Among 12 crystals that contain bismuth, I looked for one with a minimum direct gap of 1.33 eV within 0.09 eV, calculating the minimum direct gap with vdW-DF-cx in SIESTA for one candidate at a time.

The mean nearest-neighbour distance of every candidate is known from earlier calculations and is given in the following table.

```
candidate   structure  mean nearest-neighbour distance (Å)
BiTeCl         P6_3mc                                3.009
SnBiSbTe4         R3m                                3.106
GeBi4Te7        P-3m1                                3.081
Ca3BiN          Pm-3m                                2.631
AgBiS2           R-3m                                2.771
LiNbAlBiO6         Pm                                1.958
GeBi2As2I2       R-3m                                2.996
AlBiO3           R-3c                                2.017
NaBiSe2          R-3m                                2.991
LiBiSO         P4/nmm                                2.403
GeBi2Sb2I2       R-3m                                3.110
Bi2SeO2        I4/mmm                                2.540
```

For crystals that contain bismuth, previous results indicate that the minimum direct gap is mostly smaller when the mean nearest-neighbour distance is larger. This guided my selection.

1. I started the search with AgBiS2, whose minimum direct gap came out as 1.10 eV.
2. The value falls short of the target. I therefore chose a candidate with a smaller mean nearest-neighbour distance, namely Ca3BiN (2.631 Å), and obtained 0.36 eV.
3. The calculation for Ca3BiN departs from the rule of thumb, moving away from the target. Other factors besides the mean nearest-neighbour distance evidently play a role. I proceeded with the search. With the result too low, I selected AlBiO3, which has a smaller mean nearest-neighbour distance of 2.017 Å. It yielded 2.58 eV.
4. Drawing a straight line through the two most recent points, I expect the target at a mean nearest-neighbour distance of roughly 2.363 Å. I therefore calculated LiBiSO, whose mean nearest-neighbour distance of 2.403 Å is the closest left, and obtained 1.45 eV.
5. A linear estimate from the last two results places the target near a mean nearest-neighbour distance of 2.444 Å. The nearest remaining candidate is Bi2SeO2, with 2.540 Å, which gave 1.32 eV.

With this result inside the tolerance, I identified this crystal as the one sought.